### Which of the crystals of two elements has the desired density?

Which of 12 crystals of two elements has a density of 5.1 g/cm³, within 0.3 g/cm³? The density is calculated with PBE+D3(BJ) in VASP, one candidate at a time.

For each candidate, the mean atomic mass is available in advance, as shown here.

| candidate | structure | mean atomic mass (u) |
|---|---|---|
| KI | CsCl type | 83.00 |
| ZrC | rock salt | 51.62 |
| NiSb | NiAs type | 90.23 |
| TiC8 | P6/mmm | 15.99 |
| PbO | Pbcm | 111.60 |
| BiO | R3m | 112.49 |
| MnO | wurtzite | 35.47 |
| WC | WC type | 97.93 |
| LiC | Immm | 9.48 |
| GeS | Pnma | 52.34 |
| AgI2 | CdI2 type | 120.56 |
| SnO | CsCl type | 67.35 |

For crystals of two elements, earlier work suggests a general tendency: where the mean atomic mass is higher, the density is mostly higher as well. The search makes use of this.

For PbO, the first crystal examined, the result is 9.5 g/cm³.

With the value above the target, SnO is chosen for its lower mean atomic mass of 67.35 u. Its result is 7.5 g/cm³.

The target should lie near a mean atomic mass of 14.25 u, by a straight line through the last two results. TiC8 has 15.99 u, the nearest value left. The calculation gives 3.0 g/cm³.

Linear estimation gives a mean atomic mass of about 39.96 u for the target. Among the candidates left, MnO lies nearest at 35.47 u, and its result is 4.4 g/cm³.

A linear estimate from the last two results gives a mean atomic mass of about 45.21 u. ZrC is nearest among those left. Its mean atomic mass is 51.62 u, and it gives 6.7 g/cm³.

The results gathered so far, read alongside the guiding rule, place the mean atomic mass of the sought crystal somewhere between 35.47 u and 51.62 u. No untested candidate sits within those bounds, and so the search ends here. The closest value came from MnO, with 4.4 g/cm³.